Among 13 crystals of two elements, the aim is to find one with a density of 8.54 g/cm³, within 0.40 g/cm³, by calculating the density with PBEsol in VASP for one candidate after another. The following table gives the known mean atomic mass of each candidate.

```
candidate,structure,mean atomic mass (u)
InSb,rock salt,118
TiRu,P4/nmm,74
MnFe,Cmme,55
Ta5Si3,P6_3/mcm,124
Ta2S5,Pmmn,75
WP2,C2/m,82
MoSn,P2_13,107
Li3Ni,P6_3/mmc,20
Hf5Cd,P-62m,167
Rh3W,P6_3/mmc,123
Mn3Al,P6_3/mmc,48
Sc2Se3,C2/m,65
Si7C,Amm2,26
```

For crystals of two elements, earlier results indicate that the density is mostly higher where the mean atomic mass is higher. The search uses this as a guide.

The search starts with Sc2Se3, which gives 4.63 g/cm³.

Next, because the value is too low, comes MoSn, whose mean atomic mass of 107 u is higher. Its result is 9.81 g/cm³.

Taking a straight line through the last two results, a mean atomic mass of about 97 u should meet the target. This makes WP2, at 82 u, the next choice, and it gives 9.42 g/cm³.

That is too high, so a crystal with a lower mean atomic mass comes next: TiRu, whose mean atomic mass is 74 u. It gives 8.51 g/cm³.

The crystal thus meets the target within the tolerance, and the search ended.